Tuning the band gap of GeS (single layer) through the biaxial strain in its plane

Sought is the biaxial strain in its plane at which GeS (single layer) has a band gap of 1.269 eV (within 0.020 eV). Calculations with WC in GPAW 26.7.0 are used for this. The crystal structures had been relaxed with PBEsol before these calculations. No settings other than -1.2, 0, +1.2 and +2.4 % are accessible for the runs.

A first run at -1.2 % gives 1.099 eV. Too low a value was returned by the first run, made at an extreme setting. This left settings on a single side, of which 0 % was taken next. It gave 1.269 eV. The target of 1.269 eV is reached within the tolerance. No further settings were tried.